Which of 11 crystals that contain copper has a density of states near the Fermi level of 0.256 states/eV per atom, within 0.020 states/eV per atom? The density of states near the Fermi level is calculated for one candidate at a time with SOGGA in VASP 6.6.1. The mean nearest-neighbour distances of the candidates come from earlier calculations. They are as follows.

| candidate | mean nearest-neighbour distance (Å) |
|---|---|
| TaCu5 (C2/m) | 2.514 |
| CaCuBi (P6_3mc) | 2.814 |
| Al4CoNi2Cu (Pmmm) | 2.470 |
| TiCu (P4/nmm) | 2.559 |
| ZnCuO2 (P3m1) | 1.937 |
| CaCuBi (half-Heusler) | 2.840 |
| CoCu2GeSe4 (I-42m) | 2.334 |
| NbCu6Mo (P4/mmm) | 2.528 |
| Cu2AgSn (Amm2) | 2.682 |
| ZnCuTe2 (P3m1) | 2.537 |
| Cu2AuSn (Amm2) | 2.670 |

The choice is guided by earlier results for crystals that contain copper. In these, a larger mean nearest-neighbour distance mostly comes with a lower density of states near the Fermi level.

The search starts with Al4CoNi2Cu. The result is 0.476 states/eV per atom. Too high. Cu2AgSn is chosen next for its larger mean nearest-neighbour distance of 2.682 Å. The result is 0.259 states/eV per atom. This crystal is the match. The search took two runs.